The share of S replaced by O that gives Lu2S3 (R-3c) a chosen electronic permittivity

Task: find the share of S replaced by O at which the electronic permittivity of Lu2S3 (R-3c) reaches 3.938, within 0.090. Calculations with r2SCAN in the unnamed plane-wave code answer this. At 0, 16.7, 66.7, 83.3 and 100 % a run is possible, and at no other setting.

A first calculation at 66.7 % returns 4.866. Above target. A second run at 100 % is needed to see the direction, and it gives 3.977. Close enough to 3.938. The search stops after two runs.